### Finding the right electronic permittivity among crystals that contain fluorine

The goal was to find, among 10 crystals that contain fluorine, a crystal with an electronic permittivity of 2.6, give or take 0.1. Candidates were calculated one by one with PBEsol in VASP 6.6.1.

Below are the candidates together with their band gap, as found in earlier calculations.

| candidate | structure | band gap (eV) |
|---|---|---|
| AlIn2F9 | P-3m1 | 4.39 |
| KHF2 | I4/mcm | 7.07 |
| NaNF6 | Fm-3m | 1.77 |
| YHF2 | P4/mmm | 3.90 |
| Rb2ClF | P4/mmm | 4.77 |
| SrMgF4 | P4/nmm | 5.84 |
| Cs2SnF6 | P-3m1 | 5.61 |
| Zn3Br4F2 | I4/mmm | 1.63 |
| CdF2 | fluorite | 2.89 |
| ZnF2 | rutile | 3.37 |

Among crystals that contain fluorine, a larger band gap had mostly gone together with a lower electronic permittivity in earlier results. The search made use of this.

The first candidate was Cs2SnF6, with an electronic permittivity of 2.3. The value was too low, pointing to a smaller band gap. The next candidate, AlIn2F9 with 4.39 eV, gave 2.1. The result for AlIn2F9 moved away from the target, against the rule of thumb, so the band gap was not all that counted. The search went on. With the result too low, the next pick was ZnF2, whose band gap was smaller at 3.37 eV. It gave 2.6. With that result, the search had found its crystal after three runs.